## Si3Ge (R3m): solving for the share of Ge replaced by Sn at a wanted Debye temperature

The aim is the share of Ge replaced by Sn at which Si3Ge (R3m) has a Debye temperature of 450 K (tolerance 8 K). Runs were done with PET-OMat-S in UPET. The setting can only take the values 0, 33.3, 66.7 and 100 %.

The initial calculation at 33.3 % gives 467 K.
The value is above target. To find the direction, a second run at 66.7 % gives 429 K.
Between 33.3 % and 66.7 % there is no other available setting, and the target, 450 K, lies between their results without either one being within the tolerance. 33.3 % comes closest with 467 K. Interpolating linearly gives roughly 48 % for the target.